Which of 12 crystals of four elements has an effective hole mass of 1.9 mₑ, within 0.1 mₑ? The effective hole mass is calculated with PBEsol in VASP 6.6.1, one candidate at a time.

The table lists the band gap for each candidate, taken from earlier calculations.

\begin{tabular}{lrr}
\hline
candidate & structure & band gap (eV) \\
\hline
Mg3Zn2CdSe6 & P3m1 & 1.218 \\
PtSn3Se2S6 & C2 & 0.795 \\
Al2Ga2InP5 & Imm2 & 1.324 \\
Li6AsPO8 & P23 & 4.408 \\
BaTiFe2O6 & R3 & 0.695 \\
Mg3ZnCd4Te8 & I-4m2 & 1.184 \\
ScGa4InN6 & Cm & 1.604 \\
Li2TiGeO5 & P4/nmm & 3.586 \\
Ti2CdSnO6 & R3 & 1.392 \\
AlGa4As4P & Cm & 0.955 \\
AlGa3Ag4Se8 & C2 & 0.420 \\
Cs2NaTaS4 & Fddd & 2.781 \\
\hline
\end{tabular}

In earlier results for crystals of four elements, those with a larger band gap mostly have a larger effective hole mass. The choice of candidate follows this trend. The first run, on Al2Ga2InP5, yields 0.3 mₑ. A larger band gap should raise the result, so Li2TiGeO5 (3.586 eV) follows and gives 1.5 mₑ. A straight line through the last two results puts the target at a band gap of about 4.340 eV. Of the remaining candidates, Li6AsPO8 comes nearest, at 4.408 eV, and gives 1.9 mₑ. That matches the target of 1.9 mₑ, so this is the crystal sought. The search ends after three runs.